# Screening crystals that contain zinc for a wanted elastic constant C44

The question is which of 12 crystals that contain zinc reaches an elastic constant C44 of 97.92 GPa, to within 3.00 GPa. Each candidate is calculated in turn using r2SCAN in GPAW 26.7.0. For each candidate, the volume per atom was already available from earlier calculations:

| candidate | structure | volume per atom (Å³) |
|---|---|---|
| ZnCd2Te2Se | P3m1 | 30.62 |
| Zn2HgTe2Se | I-4m2 | 28.53 |
| NbZn3 | Cu3Au type | 14.87 |
| ZnCdSe2 | P-4m2 | 25.52 |
| LuZn | CsCl type | 20.66 |
| ZnCu | CsCl type | 12.55 |
| LiZn2Rh | Heusler | 13.34 |
| ZnHgS2 | P6_3mc | 22.62 |
| Zn3HgSe4 | P-4m2 | 24.23 |
| ZnCd2Te3 | P3m1 | 32.71 |
| ZnGeAs2 | I-42d | 22.47 |
| ZnAg2SiS4 | I-4 | 20.81 |

Among crystals that contain zinc, a larger volume per atom has mostly come with a lower elastic constant C44 in earlier results. The search used this to decide which candidate to try.

1. ZnCd2Te3 is calculated first, with a result of 14.57 GPa.
2. Since the value is too low, the next candidate is NbZn3, with a smaller volume per atom of 14.87 Å³. Its result is 97.36 GPa.

This crystal meets the target within the tolerance, which ended the search after two runs.